Search over 13 crystals of space group Fmm2 for a band gap of 5.6 eV, within 0.2 eV. One HSE06@PBE calculation per candidate, run in GPAW. All geometries come from a prior relaxation with r2SCAN. Already available for all candidates is the mean atomic mass:

| candidate | mean atomic mass (u) |
|---|---|
| LuYCl3F3 | 53.4 |
| Rb2Pt3Se2S2 | 108.7 |
| Si3SnO8 | 27.6 |
| Na4Mg2SeS3 | 31.6 |
| Cs2TeI3Cl3 | 97.8 |
| Cs2AgAuBr5Cl | 100.6 |
| Mg2Ge2SeC2S | 41.1 |
| Cs2SiCl3F3 | 50.8 |
| Si3CO8 | 18.7 |
| Cs2AgAuBr3Cl3 | 91.7 |
| Mg2Zn2Te3Se | 80.1 |
| Rb2KAsCl3F3 | 44.8 |
| Rb3NaH4 | 35.4 |

For crystals of space group Fmm2, earlier results link mean atomic mass and band gap: where the mean atomic mass is higher, the band gap is mostly smaller. This sets the order of the search.

Starting with Cs2AgAuBr3Cl3: 1.3 eV. Too low, so a crystal with a lower mean atomic mass is next: Si3SnO8 (mean atomic mass 27.6 u). It gives 5.5 eV. This crystal matches the target within the tolerance, which ends the search after two runs.